The question is which biaxial strain in the (001) plane brings the Poisson's ratio of ZnS (zinc blende) to 0.3245, within 0.0010. Calculations with PBEsol in Quantum ESPRESSO 7.5 answer it. Runs are possible only at -3, -2, -1 and 0 %.

At 0 %, the first result is 0.3113. The first setting lay at the edge of the range. The resulting value was too low. The search could only continue in one direction. It continued with -1 %. The value there is 0.3175.

A straight line through the last two results points to roughly -2.1 %. The next run uses -2 %, the nearest setting. It yields 0.3243. This is within the tolerance. The search ends.